The aim is to find the thickness of a film with (001) faces at which the band gap of SnS2 (Fd-3m) reaches 1.041 eV, within 0.010 eV. Calculations with PBE in PySCF are used to answer this. At settings other than 5.3, 7.9, 10.6 and 13.2 Å, no runs could be done.

The first run, at 10.6 Å, gives 0.835 eV. This is too low, and one run does not show which way to go, so a second run is made at 13.2 Å. It gives 0.758 eV. Because the last step went the wrong way, the next run is at 7.9 Å instead. The result is 0.907 eV. This moved toward the target without reaching it, so we go further to 5.3 Å, which gives 1.040 eV. The difference from the target is within the tolerance, and the search was complete after four runs.